## Finding the thickness of a film with (010) faces that gives MoSi2C3 (Imm2) a target work function

The task is to find the thickness of a film with (010) faces at which the work function of MoSi2C3 (Imm2) reaches 5.499 eV, within 0.004 eV. Each run is an LDA calculation in GPAW 26.7.0. The crystal structures were relaxed beforehand with a different method, PBE. Runs are available only at the following settings: 4.8, 9.7, 14.5 and 19.3 Å.

The initial run is made at 4.8 Å and gives 5.622 eV. With the first run at an end of the range and its value too high, only one direction is left to explore. The workflow continues with 14.5 Å: 5.492 eV. Between 4.8 Å and 14.5 Å the result crosses the target, so 9.7 Å is tried next and gives 5.501 eV. The result matches the target 5.499 eV within the tolerance, so no further runs are needed.